Using GPAW 26.7.0 with PBE, band gap is calculated candidate by candidate to find which of 9 crystals of space group P2_1 reaches 4.409 eV within 0.200 eV. The structures used here come from relaxations with PBEsol.

Known values of mean atomic mass for all candidates are given in the following table.

\begin{tabular}{lr}
\hline
candidate & mean atomic mass (u) \\
\hline
HfVO4 & 48.90 \\
LiAgSe & 64.59 \\
Cd3Se3O10 & 45.88 \\
CoPdGe2 & 77.65 \\
Li2H2SeO5 & 17.49 \\
Mg2SiGeN4 & 25.67 \\
SiCO4 & 17.35 \\
GaFe2P & 53.10 \\
FePdAs2Se2 & 78.34 \\
\hline
\end{tabular}

Among crystals of space group P2_1, a higher mean atomic mass has mostly gone with a smaller band gap in earlier results. The choice of candidates follows this trend. First in line is GaFe2P, with a band gap of 0.000 eV. A lower mean atomic mass is needed, and SiCO4 (17.35 u) is calculated next, returning 6.402 eV. The linear estimate for mean atomic mass is about 28.48 u. Of the remaining candidates, Mg2SiGeN4 (25.67 u) is nearest and returns 3.510 eV. Next comes Li2H2SeO5, whose mean atomic mass of 17.49 u is closest to the linear estimate of 23.08 u. Its result is 4.309 eV. This crystal is the one sought, and the search ends after four runs.